Our question: at what pressure does the lattice parameter a of InAs (zinc blende) reach 5.97 Å, within 0.01 Å? We answer it with PBEsol calculations in VASP. Keep in mind that we cannot pick any setting we like. Runs exist for 0, 1, 2, 3 and 4 GPa and nothing else.

We start at 0 GPa. The result is 6.09 Å.
We are too high at the moment. Recall that pressure usually shortens the lattice parameters. This points us to 2 GPa, which gives 6.02 Å.
Draw a straight line through the last two runs. It reaches the target at about 3.4 GPa. The nearest available setting is 3 GPa. It gives 5.99 Å.
From a straight line through the last two results, we expect the target near 3.7 GPa. The nearest setting on offer is 4 GPa. There we get 5.97 Å.
That meets the tolerance. No further runs are needed.